The task is to find the share of In replaced by Sc at which InCuO2 (R-3m) has a bulk modulus of 128 GPa. A deviation of 1 GPa is allowed. Each run is a calculation with optPBE-vdW, done in VASP. Calculations are available only at 0, 33.3, 66.7 and 100 %.

First, a run at 100 %. This gives 135 GPa. The first run used a setting at one end of the range, and its value is too high. Only settings on one side remain. The next run uses 33.3 %. It gives 122 GPa. Fit a straight line to the last two points. The target falls at about 64 %. So the next run is at 66.7 %. It gives 128 GPa. This value is close enough to the target of 128 GPa. The search stops here.